### Identifying a crystal with a given minimum direct gap among crystals that contain aluminium

For 12 crystals that contain aluminium, the minimum direct gap is computed candidate by candidate with AM05 in ABINIT until one reaches 0.9 eV within 0.2 eV. Input structures were relaxed with r2SCAN in a separate step.

The following table lists the known mean atomic mass of each candidate.

```
candidate,structure,mean atomic mass (u)
Sc3Al2GaN6,Cm,28.5
Al2Ga3InP6,P3m1,47.0
Al5InSb4As2,P3m1,73.9
AlBN2,Pmc2_1,16.5
Lu2NbAlO7,Cm,52.9
AlGaAsP,R3m,50.7
Al3InN4,Cm,31.5
InAlN2,Pmc2_1,42.5
AlPO4,P6_422,20.3
LuAlO3,Imma,50.0
Al2Ga3InAs6,P3m1,69.0
Al3AsP2,I-4m2,36.3
```

Candidates are ordered using a trend found earlier for crystals that contain aluminium, in which a higher mean atomic mass mostly goes with a smaller minimum direct gap. For Al3InN4, the first candidate, the calculated minimum direct gap is 2.3 eV. This is above the target, so the next candidate has a higher mean atomic mass: Al2Ga3InP6, with a mean atomic mass of 47.0 u. It gives 1.0 eV. This is the crystal that was sought, and the search ends.